This section searches 16 films with (11-20) faces for one whose surface energy equals 0.87 J/m², allowing a deviation of 0.05 J/m². Each candidate is calculated separately in GPAW with PBEsol. The mean nearest-neighbour distance of each candidate is known from earlier calculations and is listed in the following table.

| candidate | crystal structure | film | mean nearest-neighbour distance (Å) |
|---|---|---|---|
| CrCuS2(11-20) | R3m | 5.2 Å | 2.238 |
| Zn3CdO4(11-20) | P3m1 | 4.9 Å | 1.922 |
| AlInAs2(11-20) | P3m1 | 8.3 Å | 2.487 |
| GaAs(11-20) | wurtzite | 6.0 Å | 2.446 |
| AlAs(11-20) | wurtzite | 16.2 Å | 2.443 |
| AlGa2As2P(11-20) | P3m1 | 10.0 Å | 2.400 |
| Ge2SnSe3(11-20) | P3m1 | 8.0 Å | 2.610 |
| Si2GeC(11-20) | R3m | 5.3 Å | 2.001 |
| GaAlSb2(11-20) | R3m | 6.5 Å | 2.651 |
| CoNiSi3Ge(11-20) | R3m | 5.7 Å | 2.319 |
| AlInO3(11-20) | R3c | 7.7 Å | 1.910 |
| Ta2C(11-20) | CdI2 type | 7.7 Å | 2.120 |
| InCuAgSn(11-20) | P3m1 | 8.5 Å | 2.624 |
| Ca2TeSe(11-20) | R3m | 9.5 Å | 2.816 |
| Si7C(11-20) | P3m1 | 7.3 Å | 2.148 |
| MnHgTe2(11-20) | R3m | 6.8 Å | 2.679 |

Earlier results for films with (11-20) faces show that those with a larger mean nearest-neighbour distance mostly have a lower surface energy. This tendency guides the choice of candidates here.

1. The calculation for AlGa2As2P(11-20), taken first, gives 0.77 J/m².
2. To raise the result, a candidate with a smaller mean nearest-neighbour distance is selected, namely CrCuS2(11-20) (2.238 Å). It yields 0.78 J/m².
3. This value is too low, so a crystal with a smaller mean nearest-neighbour distance is considered next: Si7C(11-20), whose mean nearest-neighbour distance is 2.148 Å. It gives 0.88 J/m².

With this result, the crystal sought has been found, the target of 0.87 J/m² having been met after three runs.